### Solution: a crystal among films with (110) faces with a set electron affinity

Which of 11 films with (110) faces has an electron affinity of 4.71 eV, within 0.10 eV? The electron affinity is calculated with rSCAN in GPAW, one candidate at a time. The structures used here come from an earlier relaxation with PBEsol. The table below lists the band gap of every candidate, taken from earlier calculations.

```
candidate,crystal structure,film,band gap (eV)
GaCuSe2(110),I-42d,7.9 Å,1.4
GeS2(110),I-42d,9.8 Å,2.3
SiGe(110),zinc blende,"7.8 Å, H-capped",1.5
AlP(110),zinc blende,9.7 Å,1.3
Ge(110),diamond,"6.0 Å, H-capped",1.4
CdTe(110),zinc blende,11.4 Å,1.7
LiH(110),rock salt,4.2 Å,3.0
Na2Te(110),antifluorite,10.2 Å,2.6
GaP(110),zinc blende,17.3 Å,1.3
LiCl(110),rock salt,16.1 Å,5.8
ZnSnAs2(110),I-42d,6.2 Å,0.1
```

The choice is guided by earlier results for films with (110) faces, in which a larger band gap mostly comes with a smaller electron affinity.

The first candidate is ZnSnAs2(110), with an electron affinity of 5.00 eV. To bring the value down, we pick a crystal whose band gap is larger: AlP(110), at 1.3 eV. The result is 4.75 eV. This is the crystal we were looking for, so the search ends here.